Here we want to know what biaxial strain in the (0001) plane brings the mean nearest-neighbour distance of GaIn4Bi5 (R3m) to 2.8807 Å, within a tolerance of 0.0009 Å. Each step is a calculation with PET-MAD-S 1.6 using UPET. For this question, the allowed settings are 0, +0.75, +1.5 and +2.25 %. A run at any other setting is not possible.

The first calculation, at 0 %, gives 2.8675 Å. So far the value is too low. Since stretching a crystal usually moves its atoms apart, the next setting should lie on the side this points to, so we try +1.5 %. It gives 2.8825 Å.

The target lies between the results at 0 % and +1.5 %, so the next run is at +0.75 %, between the two. It gives 2.8780 Å. The search ends without a match. The target of 2.8807 Å lies between the results for +0.75 % and +1.5 %, which are neighbouring settings, but neither result is within the tolerance. The closer one is +1.5 %, with 2.8825 Å. A straight line between the two results reaches the target at about +1.20 %.